The question is this. At what biaxial strain in the (001) plane does the mean nearest-neighbour distance of VWC2 (Pmm2) reach 2.1483 Å, within 0.0010 Å? We answer it with PBEsol calculations in GPAW. Runs are only possible at 0, +1, +2 and +3 %.

We start at 0 %. The result is 2.1396 Å. The result so far is too low. Physics gives a guide here: stretching a crystal usually moves its atoms apart. Following it, we choose +2 % and obtain 2.1560 Å. A straight line through the last two runs reaches the target at about +1.1 %. The nearest setting available is +1 %. It gives 2.1486 Å. The target is met, so the search finishes.